Among 11 crystals that contain carbon, which has a density of 11.3 g/cm³, within 0.4 g/cm³? To find out, we calculated the density of one candidate at a time with LDA in VASP 6.6.1. We list below the mean atomic mass of all candidates, which is known beforehand.

| candidate | structure | mean atomic mass (u) |
|---|---|---|
| HfNbCN | P3m1 | 74.35 |
| Hf4C3N | Pm-3m | 95.50 |
| Ti2Nb2CN3 | I4/mmm | 41.95 |
| TiMoC | I4_1md | 51.94 |
| TaCrWC | P3m1 | 107.20 |
| Ta3Si5C8 | P-4 | 48.71 |
| SnH5CI2BrN2 | Pm | 41.46 |
| Ga2CO | P3m1 | 41.86 |
| TiTaNbC3 | I4mm | 59.63 |
| SiC | P6_3mc | 20.05 |
| HfWCN | P3m1 | 97.09 |

Among crystals that contain carbon, a higher mean atomic mass mostly goes with a higher density, according to earlier results. This guides which candidate to try next.

The search begins with TaCrWC. Its density is 14.1 g/cm³. This is too high, so the next candidate should have a lower mean atomic mass. We chose HfWCN, with a mean atomic mass of 97.09 u, which gives 14.9 g/cm³. For HfWCN, the value moved away from the target instead of toward it. Clearly the mean atomic mass is not the only factor, but the search goes on. Since the result is too high, we moved to a lower mean atomic mass and calculated HfNbCN (74.35 u), obtaining 11.2 g/cm³. That matches the target of 11.3 g/cm³, so this is the crystal sought, found after three runs.